## Adjustment of the biaxial strain in the (001) plane for a chosen mean nearest-neighbour distance of ZnS (zinc blende)

To find the biaxial strain in the (001) plane that gives ZnS (zinc blende) a mean nearest-neighbour distance of 2.3642 Å within 0.0008 Å, I ran a series of PET-OMat-S calculations with UPET. I could run the calculations only at the following settings: -0.8, 0, +0.8 and +1.6 %.

I began at 0 %, which gave 2.3588 Å.

The last result was too low, and because stretching a crystal usually moves its atoms apart, the following run used +0.8 %. It returned 2.3642 Å. Since this value lies within the tolerance, no further runs were needed, and the search took two runs in total.